For H5C5N3O (P-1), the pressure giving a minimum optical phonon frequency of 72.63 cm⁻¹, within 0.80 cm⁻¹, is located through HSE06+D3(BJ) calculations in the unnamed code. Only the following settings are available for runs: 0, 2, 4, 6 and 8 GPa.

Run 1 is at 6 GPa: 69.77 cm⁻¹. The value is below target. To find the direction, the next run is at 4 GPa: 66.66 cm⁻¹.

The last two runs, joined by a straight line, meet the target at roughly 7.8 GPa. The next run is at 8 GPa: 72.39 cm⁻¹. With this result inside the tolerance, the search ends. It took three runs.